Calculations with PBEsol in GPAW 26.7.0 are used to find the biaxial strain in the (001) plane at which the density of Nb4AsP3 (C2) comes to 7.115 g/cm³, within 0.010 g/cm³. The available runs cover -0.8, 0, +0.8 and +1.6 % and nothing in between.

At 0 %, the first calculation yields 7.029 g/cm³. The value so far is too low. Since stretching a crystal usually lowers its density, the next setting to try is -0.8 %, which gives 7.119 g/cm³. This lies close enough to the target to end the search.